The share of Ge replaced by Pb at which SnGeSiC (Cm) attains a given mean nearest-neighbour distance

The question is at which share of Ge replaced by Pb the mean nearest-neighbour distance of SnGeSiC (Cm) reaches 2.1764 Å, within 0.0060 Å. Calculations with r2SCAN in VASP answer it. No settings other than 0, 33.3, 66.7 and 100 % were accessible to the calculations.

A first calculation at 33.3 % gives 2.1351 Å. The value is too low, but one run cannot show the direction. A second run at 100 % gives 2.2628 Å. A straight line through the last two runs reaches the target at about 55 %. The nearest available setting, 66.7 %, gives 2.1736 Å. This lies within the tolerance, and the search ends after three runs.